The question is which of 13 crystals with the zinc-blende structure has a band gap of 1.56 eV, within 0.10 eV. We calculate the band gap with HSE06 in VASP, one candidate at a time.

So before starting, here is the volume per atom of each candidate, as found in earlier calculations.

\begin{tabular}{lr}
\hline
candidate & volume per atom (Å³) \\
\hline
HgSe & 29.59 \\
TaC & 13.83 \\
PbSe & 40.23 \\
SiC & 10.26 \\
ScN & 14.47 \\
InSb & 35.02 \\
GeC & 11.87 \\
CdS & 25.55 \\
CuS & 17.42 \\
GaAs & 22.86 \\
MnSe & 26.48 \\
GaN & 11.37 \\
BP & 11.53 \\
\hline
\end{tabular}

For crystals with the zinc-blende structure, the volume per atom and the band gap have mostly moved in opposite directions in earlier results: a larger volume per atom, a smaller band gap. That tells us where to look next.

1. We start with PbSe, and its band gap comes out at 1.10 eV.
2. The result is below the target, so we pick a crystal with a smaller volume per atom, namely InSb at 35.02 Å³, and get 0.33 eV.
3. The rule of thumb doesn't hold for InSb: the result got further from the target, so other things matter besides the volume per atom. Since that's too low, we look for a smaller volume per atom. For CdS the volume per atom is 25.55 Å³, and the result is 2.13 eV.
4. The linear estimate says a volume per atom of about 28.55 Å³. The best match left is HgSe, with 29.59 Å³, and it comes out at 0.00 eV.
5. A straight line through the last two results puts the target at a volume per atom of about 26.63 Å³. Of the crystals left, MnSe comes nearest with 26.48 Å³, and it gives 1.61 eV.

That meets the target of 1.56 eV within the tolerance, so this crystal is the answer. The search took five runs.